Problem: at which biaxial strain in the (001) plane does the maximum zone-centre phonon frequency without LO shift of HfNiSi (half-Heusler) reach 330.01 cm⁻¹, within 1.00 cm⁻¹? We answer this with PW91 calculations in SIESTA. Calculations are available only at the following settings: -2.25, -1.5, -0.75 and 0 %.

At 0 %, the first result is 307.16 cm⁻¹. Here the first result is too low, and it came from an extreme setting. That leaves settings on one side only. Taking -0.75 % next, we obtain 309.86 cm⁻¹. Moving further in the same direction, to -1.5 %, we obtain 321.41 cm⁻¹. A straight line through the last two runs reaches the target at about -2.06 %. The nearest available setting is -2.25 %, which gives 329.51 cm⁻¹. That value lies close enough to the target of 330.01 cm⁻¹, and the search stops after four runs.